# Setting biaxial strain in the (010) plane to reach a given density in CaZrTiPbO6 (Pm)

Search over biaxial strain in the (010) plane for CaZrTiPbO6 (Pm). Goal: density = 5.68 g/cm³ within 0.01 g/cm³. Runs: MACE-MPA-0+D3(BJ), MACE 0.3.16. Runs are available only at 0, +1, +2 and +3 %.

First run at 0 % gives 5.76 g/cm³. Because stretching a crystal usually lowers its density, a value that is too high calls for a step toward +2 %. Run at +2 %: 5.63 g/cm³.

From a linear fit to the last two runs, target near +1.2 %. Closest setting +1 % gives 5.70 g/cm³. No setting meets the tolerance. +1 % and +2 % are neighbouring settings and the target of 5.68 g/cm³ lies between their results, but neither is close enough. Closest: +1 %, at 5.70 g/cm³. Linear interpolation between the two reaches the target at about +1.3 %.